This entry tracks a search for the biaxial strain in the (001) plane that brings the in-plane stress of HfTi3O8 (Cmmm) to 1.985 GPa, within 0.400 GPa, using PBEsol calculations in VASP. Bear in mind that we can only look at -1, -0.5, +0.5 and +1 %, since those are the settings for which runs can be done here.

A first calculation at +1 % yields 3.585 GPa. The value so far is too high. Since more stretching needs more tensile stress, the next setting to try is +0.5 %, which gives 1.828 GPa.

That meets the target within the tolerance, which ends the search after two runs. Interpolation between the runs gives about +0.545 % as the setting for exactly 1.985 GPa.